How the strain along [0001] under uniaxial stress can be chosen to give Lu (hcp) a set density

The question for Lu (hcp) is this: at which strain along [0001] under uniaxial stress does its density come to 10.029 g/cm³, within 0.010 g/cm³? Calculations with PBE in CP2K will tell us. The calculations, however, can be carried out only at -2, -1, 0, +1 and +2 %, so any answer has to come from among these settings.

We begin at −2 %, where the calculation yields 10.161 g/cm³.

To correct a value that is too high, we use the fact that stretching a crystal usually lowers its density. It points to 0 % as the next setting, for which we find 10.027 g/cm³. That falls within the tolerance, so no further runs are needed, and the search is complete after two runs.